Finding the biaxial strain in the (110) plane at which Tl2Te5 (I4/m) reaches a given volume per atom

To find the biaxial strain in the (110) plane that gives Tl2Te5 (I4/m) a volume per atom of 34.03 Å³ within 0.08 Å³, I ran PBEsol calculations in VASP. The available settings for runs are -1.6, -0.8, 0, +0.8 and +1.6 %, and no others.

I started at 0 %, which gives 33.58 Å³. The value so far is too low. Since stretching a crystal usually gives it more volume, the next run was +0.8 %, which gave 34.00 Å³. This lies within the tolerance of the target, which ends the search.